This section determines the strain along [001] under uniaxial stress that brings the volume per atom of ZrHf3Ta2N6 (C2) to 11.50 Å³ within 0.01 Å³. The calculations use PBE in VASP. We can run the calculation only at -1.2, 0, +1.2 and +2.4 %.

The search opens with a run at −1.2 %. It yields 11.34 Å³. So far the value is too low. Given that stretching a crystal usually gives it more volume, the search turns to 0 %, where the calculation yields 11.40 Å³. A straight line through the last two runs reaches the target at about +2.0 %. The nearest available setting is +2.4 %, and it gives 11.52 Å³. Since the target falls between the values at 0 % and +2.4 %, the next run goes to +1.2 %, which lies between them. We obtain 11.46 Å³. The search ends without a setting inside the tolerance. The results for +1.2 % and +2.4 %, which are adjacent, bracket the target 11.50 Å³. Of these, +2.4 % comes closest and gives 11.52 Å³. Interpolating linearly between them yields about +2.0 % for the target.